**Finding the share of Te replaced by S that gives ZnCd2Te3 (C2) a desired volume per atom**

We want to find the share of Te replaced by S at which ZnCd2Te3 (C2) has a volume per atom of 31.326 Å³, to within 0.500 Å³, using r2SCAN calculations in the unnamed plane-wave code. Calculations are available only at the following settings: 0, 16.7, 50, 83.3 and 100 %.

At 83.3 %, the first run gives 24.712 Å³. Since the result is too low and one point says nothing about the trend, we add a run at 50 %. It gives 27.784 Å³.

A straight line through the last two runs reaches the target at about 12 %. The nearest available setting is 16.7 %, which gives 31.005 Å³. That is close enough to the target of 31.326 Å³, and the search stops.